**Finding the biaxial strain in the (001) plane at which TaVO5 (P2_1/m) attains a chosen density**

This section concerns the biaxial strain in the (001) plane needed for the density of TaVO5 (P2_1/m) to reach 6.048 g/cm³, within a tolerance of 0.010 g/cm³. I ran PBE+D3(BJ) calculations in VASP at successive settings. Calculations can be carried out only at the following settings: 0, +1.2, +2.4 and +3.6 %.

The initial calculation at 0 % resulted in 6.089 g/cm³. It is known that stretching a crystal usually lowers its density. As my value so far was too high, I moved to +1.2 %, where the calculation gave 6.018 g/cm³. No available setting reached the target. The neighbouring settings 0 % and +1.2 % gave results on either side of 6.048 g/cm³, but neither fell within the tolerance. The closer of the two was +1.2 %, with 6.018 g/cm³, and a linear interpolation between them places the target at about +0.7 %.